# Finding the pressure that gives LiZnP (half-Heusler) a wanted band gap

Using PBEsol in VASP, we look for the pressure at which the band gap of LiZnP (half-Heusler) comes to 0.91 eV, with a tolerance of 0.01 eV. We can only run the calculations at 0, 3, 6, 9 and 12 GPa.

The search starts at 0 GPa, where the result is 1.15 eV.

I start at one end of the range, and the result is too high. This leaves settings on one side only. With 6 GPa, the value becomes 1.02 eV.

Drawing a straight line through the last two results, we place the target at about 11.1 GPa. At 12 GPa, the nearest setting we can use, the result is 0.91 eV.

This lies within the tolerance of the target, so the search ends after three runs.